Selection of a crystal by longitudinal speed of sound from crystals of 5 elements

Which of 11 crystals of 5 elements has a longitudinal speed of sound of 6.2 km/s, within 0.1 km/s, is determined with MACE-MPA-0+D3(BJ) in MACE, the longitudinal speed of sound being calculated for one candidate at a time.

The table below lists the mean nearest-neighbour distance of the candidates as known from earlier calculations.

| candidate | mean nearest-neighbour distance (Å) |
|---|---|
| CaMg2ZnCd2Se6 (Cm) | 2.5659 |
| Zn2AlGaIn2O8 (C2/m) | 1.9992 |
| AlIn2Si3C3N3 (P31m) | 1.8795 |
| MgZn3Si2Ge2O12 (P1) | 1.7559 |
| Al2Ga5InSb2P6 (Pm) | 2.4009 |
| Ba2Sr2Zr3HfO12 (P-1) | 2.2198 |
| KLaHfSnO6 (P4/mmm) | 2.1991 |
| ScNbSiGeO8 (I-4m2) | 1.7610 |
| Y2Cu2SeSO2 (Imma) | 2.3288 |
| BaSrZrPdO6 (F-43m) | 2.1936 |
| Ba2SrSi6N2O12 (P3) | 1.7779 |

Among crystals of 5 elements, a lower longitudinal speed of sound is mostly seen where the mean nearest-neighbour distance is larger, according to earlier results. This guides the selection. CaMg2ZnCd2Se6 is calculated first and yields 3.8 km/s. Too low a value is obtained, so the search moves to a smaller mean nearest-neighbour distance. For Zn2AlGaIn2O8, with 1.9992 Å, the result is 6.6 km/s. The value lies above the target. The next candidate, BaSrZrPdO6, has a larger mean nearest-neighbour distance (2.1936 Å) and yields 6.2 km/s. This crystal is therefore the one sought, and the search is ended.